Identification of a crystal with a prescribed minimum direct gap among single layers

Calculations with HSE06+D3 in VASP 6.6.1 are used to find, among 14 single layers, a crystal whose minimum direct gap equals 2.75 eV to within 0.10 eV. Only one candidate is calculated at a time. The following table lists the mean nearest-neighbour distance of the candidates as determined in earlier calculations.

| candidate | mean nearest-neighbour distance (Å) |
|---|---|
| HfSe2 | 2.6634 |
| AlIn2Se3 | 2.4924 |
| BiSe2 | 2.5639 |
| SiTe2 | 2.5086 |
| FeSn2C6N6 | 1.3433 |
| V2Pd3S8 | 2.1587 |
| InS | 2.5183 |
| InGeTe3 | 2.6257 |
| WMoS4 | 2.3866 |
| Sn4TeS7 | 2.5899 |
| CaCl2O4 | 1.6815 |
| Mo2SeS3 | 2.4015 |
| SiSbTe3 | 2.5834 |
| InSiTe3 | 2.5622 |

For single layers, a larger mean nearest-neighbour distance has been found in earlier results to go mostly with a smaller minimum direct gap, and the selection was guided accordingly.

1. A first calculation is performed for HfSe2 and yields a minimum direct gap of 2.27 eV.
2. A crystal with a smaller mean nearest-neighbour distance is required because the result lies below the target. AlIn2Se3, with a mean nearest-neighbour distance of 2.4924 Å, is calculated next and gives 2.91 eV.
3. A straight line through the last two results places the target at a mean nearest-neighbour distance of about 2.5352 Å. Of the remaining candidates, InS (2.5183 Å) comes closest and gives 2.71 eV.

As this value lies within the tolerance of the target, the search among the crystals was concluded with this candidate.